**MgGeN2 (R-3m) and the biaxial strain in the (0001) plane needed for a target band gap**

At which biaxial strain in the (0001) plane does the band gap of MgGeN2 (R-3m) reach 2.47 eV, within 0.02 eV? Calculations with PBEsol in VASP answer this. Each candidate setting must come from this list: -2, -1, 0, +1 and +2 %.

At -2 %, the calculation returns 2.53 eV. No setting lies past the first one, and that first run gives a value that is too high. The search therefore turns to the remaining side and tries -1 %, which produces 2.46 eV.

This one is within the tolerance, and the search finishes. Exactly 2.47 eV would come, by interpolation between the runs, at about -1.14 %.